At which strain along [010] under uniaxial stress does the minimum direct gap of Y2TaNbO8 (C2) reach 5.966 eV, within 0.001 eV? Calculations with HSE06@PBE in GPAW answer this. The structures come from an earlier relaxation with r2SCAN. Only the settings -3, -1.5, 0, +1.5 and +3 % are available for calculation.

At -3 %, the calculation returns 5.874 eV. The search starts at an extreme setting, and the value there is too low. That leaves only one direction to go. Setting 0 % comes next and yields 5.962 eV. The change moved the result toward the target but not all the way. A run at +1.5 % gives 5.966 eV. The run at +1.5 %, with 5.966 eV, meets the target of 5.966 eV. The search takes three runs.

The table below lists every run described above, in the order we carried them out.

| strain (%) | minimum direct gap (eV) |
|---|---|
| -3 | 5.874 |
| 0 | 5.962 |
| 1.5 | 5.966 |